## Which of the crystals that contain ruthenium reaches the target longitudinal speed of sound

Using SevenNet-l3i5 in SevenNet 0.13.0, we calculate the longitudinal speed of sound of 10 crystals that contain ruthenium one by one until one reaches 5.8 km/s within 0.1 km/s.

The known mean atomic mass of all candidates appears in the table below.

```
candidate,structure,mean atomic mass (u)
Al5CuRu,P-6m2,43
TiIrRu2Si4,Pm,69
Ni5CuRu,P-6m2,65
Ru2Re,Cmcm,129
Co2NiRu2,R3m,76
RuSi,CsCl type,65
Ru3Sb,Cu3Au type,106
NiRuSi2,P4/mmm,54
Ti2RuMo,P4/mmm,73
ScRu,CsCl type,73
```

Earlier work on crystals that contain ruthenium shows the longitudinal speed of sound mostly falling as the mean atomic mass rises, so candidates with a higher mean atomic mass are expected to have a lower longitudinal speed of sound.

We begin with TiIrRu2Si4, which gives 5.6 km/s. Too low. The next candidate, Ni5CuRu, has a lower mean atomic mass (65 u) and yields 5.3 km/s. Against expectation from the mean atomic mass, the value for Ni5CuRu lies further from the target. We carry on with the search. Since the value lies below the target, we choose a lower mean atomic mass and calculate Al5CuRu (43 u), which gives 5.8 km/s. With this result the search finds its crystal and stops after three runs.